**Selecting among crystals of space group P4_2/mnm by their maximum zone-centre phonon frequency without LO shift**

This page records a search among 13 crystals of space group P4_2/mnm for a maximum zone-centre phonon frequency without LO shift of 190.04 cm⁻¹ (tolerance 20.00 cm⁻¹). Each candidate was calculated individually with PET-OMat-S as implemented in UPET 0.3.1. The table below gives, for each candidate, the bulk modulus obtained in earlier calculations.

```
candidate  bulk modulus (GPa)
HfNb2O6                   212
TiO2                      210
In3Fe                      76
CaTa2O6                   173
V2Al                      147
ZnO                       120
Li2CrF6                    50
ZrO2                      195
Ta2ZnO6                   182
Ta2PtO6                   183
Tl3Ru                      67
Ta2PdO6                   188
MgO                       106
```

Within crystals of space group P4_2/mnm, the bulk modulus and the maximum zone-centre phonon frequency without LO shift have mostly risen together in earlier results, those with a higher bulk modulus having a higher maximum zone-centre phonon frequency without LO shift. The next candidate is chosen accordingly. For In3Fe, the first candidate, the calculated maximum zone-centre phonon frequency without LO shift is 250.62 cm⁻¹. As the result exceeds the target, the search moves to a lower bulk modulus. The next candidate, Tl3Ru (67 GPa), yields 192.62 cm⁻¹. This crystal meets the target within the tolerance and is the one sought.